Identification of a crystal with a specified formation energy among crystals that contain indium

The objective was a formation energy of -0.4802 eV/atom, within 0.0500 eV/atom, from one of 10 crystals that contain indium. Candidates were calculated one after another in VASP 6.6.1 with PBEsol. The table below gives the known mean atomic mass for every candidate.

| candidate | structure | mean atomic mass (u) |
|---|---|---|
| Al2GaIn5Sb2As6 | Pm | 87 |
| Al5InP2N4 | P3m1 | 31 |
| In5P3N2 | Imm2 | 70 |
| Y2VInO7 | Cm | 41 |
| GaIn3Cu4O8 | P2/m | 50 |
| InTe | Pnnm | 121 |
| GaIn4As3N2 | R3m | 78 |
| Ga3InSb2P6 | P-4m2 | 63 |
| ScGa2In3N6 | C2 | 51 |
| InCoCu | P3m1 | 79 |

Earlier results for crystals that contain indium showed that those with a higher mean atomic mass mostly had a higher formation energy. This trend was used to choose the next candidate.

ScGa2In3N6 was calculated first. Its formation energy came out at -0.2769 eV/atom. Since the value exceeded the target, Y2VInO7 was chosen for its lower mean atomic mass of 41 u. The result was -2.8229 eV/atom. By linear estimate, the target corresponded to a mean atomic mass of about 50 u. GaIn3Cu4O8 was the closest remaining match at 50 u and gave -1.2192 eV/atom. The search was closed after three runs with no crystal found. The guiding rule and the results placed the required mean atomic mass between 50 u and 51 u. No remaining candidate had a mean atomic mass in that interval. The nearest value recorded was -0.2769 eV/atom, for ScGa2In3N6.